### Screening crystals of space group P-6 by electron–phonon coupling constant

We look for an electron–phonon coupling constant of 0.446, within 0.020, among 8 crystals of space group P-6, calculating one candidate at a time with PBEsol in the unnamed code. The table below lists the Drude plasma energy of every candidate, taken from earlier calculations.

| candidate | Drude plasma energy (eV) |
|---|---|
| Ta2NbN3 | 3.25 |
| Ta2WN3 | 4.42 |
| HfTaVN3 | 3.16 |
| TiTaVN3 | 3.17 |
| Ta2VN3 | 2.81 |
| TaNbVN3 | 2.83 |
| TaWMoP3 | 3.69 |
| Ta2MoN3 | 4.25 |

Among crystals of space group P-6, a higher Drude plasma energy mostly goes with a larger electron–phonon coupling constant, according to earlier results. This helps us choose.

The first candidate is TaNbVN3, with an electron–phonon coupling constant of 0.187. That is too low, so the next crystal should have a higher Drude plasma energy: TaWMoP3, with 3.69 eV. It gives 0.232. Since the value is too low, the next candidate has a higher Drude plasma energy: Ta2MoN3 with 4.25 eV, giving 0.682. After three runs, we stop. The results and the search rule point to a Drude plasma energy between 3.69 eV and 4.25 eV for the wanted crystal. No candidate left untried has a value there. The nearest we found was 0.232, for TaWMoP3.